Suppose we need the volume per atom of Hf3Nb3Al2C4 (P-3m1) to be 14.575 Å³, to within 0.010 Å³. At which strain along [0001] under uniaxial stress does that happen? Calculations with PBE in GPAW 26.7.0 can tell us. In this tutorial, the only settings we can run are -1.5, -0.75, 0, +0.75 and +1.5 %.

Starting at 0 %, the result is 14.443 Å³.

So far the value is too low. Since stretching a crystal usually gives it more volume, the next setting should lie on the side this points to, so we try +1.5 %. It gives 14.571 Å³. Here the result matches the target of 14.575 Å³ within the tolerance, and the search ends.